### Biaxial strain in the (001) plane as a handle on the maximum atomic spin moment of CrPdO2 (C2/m)

In this exercise, the biaxial strain in the (001) plane is varied until the maximum atomic spin moment of CrPdO2 (C2/m) lies within 0.01 μB of 2.18 μB. The maximum atomic spin moment is calculated with PBEsol in Quantum ESPRESSO 7.5. Runs can only be set up at the following settings: -1, 0, +1 and +2 %.

A first calculation at 0 % yields 2.15 μB.

Next, to find out which way to move from a value that is too low, we run at +1 %: 2.18 μB. Since this is within the tolerance, no further runs are needed. In total the search took two runs.